We looked for the biaxial strain in the (0001) plane at which the mean nearest-neighbour distance of In6WO12 (R-3) comes to 2.055 Å, allowing a tolerance of 0.002 Å. Each run used PET-OMat-S+D3(BJ) in UPET. Bear in mind that we can only look at 0, +1.5, +3 and +4.5 %, since those are the settings for which runs can be done here.

The first run, at +4.5 %, gives 2.087 Å. The value so far is too high. Since stretching a crystal usually moves its atoms apart, the next setting to try is +3 %, which gives 2.072 Å. A straight line through the last two runs reaches the target at about +1.3 %. The nearest available setting is +1.5 %, which gives 2.056 Å. That is close enough to the target of 2.055 Å, and the search ends.